### Selecting from crystals that contain fluorine by minimum direct gap

We look for a crystal with a minimum direct gap of 5.667 eV within 0.200 eV among 10 crystals that contain fluorine. Each candidate gets its own PBEsol calculation in ABINIT 10.8.3. From earlier calculations we already know the formation energy of every candidate. The table collects these values.

```
candidate                  formation energy (eV/atom)
NaMgF3 (Cmcm)                                  -3.198
NaInGeF6 (F-43m)                               -2.397
LiAgF2 (Cm)                                    -1.873
Rb2KAlF6 (Fm-3m)                               -3.178
CsCaF3 (cubic perovskite)                      -3.532
RbLiBrF (R3m)                                  -2.086
CsRbZrF6 (P3m1)                                -3.467
NaTlGeF6 (F-43m)                               -2.449
Ca3PF3 (Pm-3m)                                 -2.674
Rb2NaAlF6 (Fm-3m)                              -3.186
```

For crystals that contain fluorine, earlier results link a higher formation energy mostly to a smaller minimum direct gap. We pick candidates with this in mind.

1. LiAgF2 comes first. Its minimum direct gap is 1.107 eV.
2. Since the value is too low, we choose Rb2KAlF6, with a lower formation energy of -3.178 eV/atom, and obtain 6.561 eV.
3. The result exceeds the target. Next comes Ca3PF3, whose formation energy is higher at -2.674 eV/atom, and it yields 2.180 eV.

The search uses three runs in total. Its results and its guiding rule narrow the formation energy down to the range between -3.178 eV/atom and -2.674 eV/atom. The list of untried candidates contains nothing in that range, so we end the search with Rb2KAlF6 as the closest case, at 6.561 eV.